## Tuning the basal-plane lattice thermal conductivity at 300 K of SiC (P6_3mc) by biaxial strain in the (10-10) plane

Question: at which biaxial strain in the (10-10) plane does the basal-plane lattice thermal conductivity at 300 K of SiC (P6_3mc) reach 413.8 W/(m K), within 5.0 W/(m K)? Answered by calculations with PBEsol in GPAW. Runs can be made only at -1, -0.5, 0, +0.5 and +1 %.

Starting at 0 %: 443.9 W/(m K).

Above the target, with no direction known from a single run. Run 2, at -1 %: 486.7 W/(m K).

The last two runs, joined by a straight line, put the target near +0.70 %. Run at +0.5 %, the closest available: 410.8 W/(m K).

That meets the target of 413.8 W/(m K) within the tolerance, so no further run is needed.